# Progress report: searching crystals that contain antimony for a chosen density

Among 15 crystals that contain antimony, we want one with a density of 1.8 g/cm³, accepting a deviation of up to 0.2 g/cm³. The candidates are run one by one with PBE in VASP.

The following table lists the mean atomic mass of each candidate, known before the search.

```
candidate            mean atomic mass (u)
AuPdSb8 (C222)                      127.7
Bi2Sb2Te5Se (Pm)                    137.8
Ag3Bi2SbO6 (P-3m1)                   79.9
Li3SbS4 (P-43m)                      33.9
Cs3SbAsBr9 (P3m1)                    93.9
YInSb2N4 (Pmm2)                      62.9
Ba3SbN (Pm-3m)                      109.6
Al3SbP2 (Cc)                         44.1
Al5Bi2Sb3 (R3m)                      91.8
Al8Bi2Sb3As3 (Fmm2)                  76.5
Al7Sb4P3 (Imm2)                      54.9
Al6SbAsP4 (Cm)                       40.2
NbSbTe8 (P4/m)                      123.5
Al2GaInSb2As2 (Cc)                   79.0
AlGa3Sb2N2 (Pmm2)                    63.5
```

Earlier results for crystals that contain antimony show that those with a higher mean atomic mass mostly have a higher density. We use this to guide the choice of candidates.

1. Our first calculation was for Ba3SbN. Its density is 5.4 g/cm³.
2. Too high. We therefore moved to a lower mean atomic mass and took Al3SbP2, with 44.1 u. It yields 3.1 g/cm³.
3. Since the value is too high, we picked Li3SbS4, which has a lower mean atomic mass of 33.9 u. The result is 1.9 g/cm³.

The result lies close enough to 1.8 g/cm³, which makes this crystal the one we wanted. The search ended after three runs.